In search of the right thickness of a film with (11-20) faces: the work function of TiWN2 (P-6m2)

Calculations with PBEsol, performed in VASP, are used to locate the thickness of a film with (11-20) faces at which TiWN2 (P-6m2) has a work function of 4.26 eV, within 0.01 eV. Calculations are available only at the following settings: 4.3, 5.7, 7.1 and 8.5 Å.

A first calculation at 4.3 Å yields 4.10 eV.

With the extreme setting of the first run giving too low a result, every remaining candidate lay on a single side of it. Of these, 5.7 Å was tried next, and the calculation returned 4.26 eV.

This meets the target within the tolerance, and two runs were needed in all.